**Choice of share of S replaced by Se for a target density in Cd4TeS3 (Amm2)**

The share of S replaced by Se at which the density of Cd4TeS3 (Amm2) equals 4.886 g/cm³, to within 0.020 g/cm³, is found by calculations in UPET with PET-OMat-S. The set of settings for which results can be obtained is limited to 0, 33.3, 66.7 and 100 %.

A first calculation at 100 % returns 5.371 g/cm³. The first run lies at a limit of the range, and its result is too high. Only one direction is left. The run at 66.7 % gives 5.225 g/cm³. Right direction, too short a step. The next run, at 0 %, gives 4.895 g/cm³. The result lies within the tolerance, and the search stops here, after three runs.

The complete sequence of runs is given in the following table.

| share replaced (%) | density (g/cm³) |
|---|---|
| 100 | 5.371 |
| 66.7 | 5.225 |
| 0 | 4.895 |